The question for HfTi2Nb3N6 (Pmm2) is at which share of Nb replaced by Ta its formation energy reaches -1.4953 eV/atom, within 0.0030 eV/atom. We answer it with r2SCAN calculations in the unnamed plane-wave code. For this study, runs are limited to 0, 33.3, 66.7 and 100 %, with nothing in between.

The first run, at 0 %, gives -1.5332 eV/atom.

The starting run used an end-of-range setting, and the result undershot. Only one side is left to try, so 66.7 % comes next, with a result of -1.4957 eV/atom. The search ends here, since this is within the tolerance. Total: two runs.